# Matching a required Young's modulus within crystals that contain zinc

Among 11 crystals that contain zinc, one with a Young's modulus of 114.51 GPa, within 4.00 GPa, is sought. Calculations use SevenNet-l3i5 in SevenNet 0.13.0, one candidate per run. For each candidate, formation energy is already available from earlier calculations:

| candidate | structure | formation energy (eV/atom) |
|---|---|---|
| Mg2Zn3O5 | R3m | −1.902 |
| MgZnSi2GeO8 | Cm | −2.203 |
| ZnSn2PbO4 | I4mm | −1.222 |
| LaZn2B | P6_222 | −0.137 |
| ZnHg4Te4Se | I-4 | −0.239 |
| Mg4ZnCd2O7 | Cm | −1.955 |
| ZnBe2CdTeSe3 | Pmm2 | −0.613 |
| MgZn4S5 | R3m | −0.933 |
| ZnCd5Se3S3 | P3m1 | −0.625 |
| SrZnPt | Ima2 | −0.592 |
| Mg2Zn2Cd2S5O | Cm | −1.025 |

Guide for crystals that contain zinc: a higher formation energy mostly means a lower Young's modulus, according to earlier results.

1. Candidate 1: MgZnSi2GeO8. Result: 142.44 GPa.
2. The result is above the target, so the next candidate has a higher formation energy: Mg2Zn3O5, at −1.902 eV/atom. It gives 113.21 GPa.

The target of 114.51 GPa is met by this crystal, and the search stops here.